The task in this entry is to find the biaxial strain in the (001) plane at which the density of Fe2Co3Ni3 (P-4m2) comes to 8.82 g/cm³, with a tolerance of 0.01 g/cm³. I use PBE in VASP 6.6.1. I can only run calculations at the following settings: -2.4, -1.6, -0.8 and 0 %.

Beginning with 0 %, I get 8.71 g/cm³. With the value too low at this point, I use the fact that stretching a crystal usually lowers its density. Accordingly I run -0.8 % next, which gives 8.77 g/cm³. The linear estimate through the last two points is -1.47 %. Taking the nearest available setting, -1.6 %, I obtain 8.82 g/cm³. This result lies close enough to 8.82 g/cm³, and the search ends after three runs.